**Which of the crystals that contain cadmium has the wanted mean nearest-neighbour distance?**

This search covers 12 crystals that contain cadmium. The target is a mean nearest-neighbour distance of 1.81 Å, within 0.03 Å. We run LDA in VASP for one candidate at a time.

For every candidate, the mean atomic mass is known in advance. Here it is.

| candidate | structure | mean atomic mass (u) |
|---|---|---|
| Ga5CdP4 | R3m | 58.49 |
| CdSn3Se2S2 | R-3m | 86.33 |
| CdSnAs2 | I-42d | 95.24 |
| CdHgO2 | P4/nmm | 86.25 |
| MgZnCd2O4 | Amm2 | 47.31 |
| MnCd2NiO4 | P3m1 | 50.31 |
| Cd2Si | antifluorite | 84.30 |
| CdHg3Te4 | Pm-3m | 153.07 |
| MgCdSeS | P3m1 | 61.94 |
| MgCdSn2O6 | R3 | 47.01 |
| Cd6Te3SeS2 | Cm | 100.03 |
| CdGe2SnO7 | C2 | 44.40 |

We use a trend from earlier results. In crystals that contain cadmium, a higher mean atomic mass usually comes with a larger mean nearest-neighbour distance. First we calculate CdHg3Te4. Its mean nearest-neighbour distance is 2.98 Å. This is too high. So we pick a crystal with a lower mean atomic mass: MnCd2NiO4, with 50.31 u. It gives 1.98 Å. The result is too high, so we go to a lower mean atomic mass. The next candidate is CdGe2SnO7 (mean atomic mass 44.40 u). We get 1.83 Å. This matches the target of 1.81 Å. The search ends here.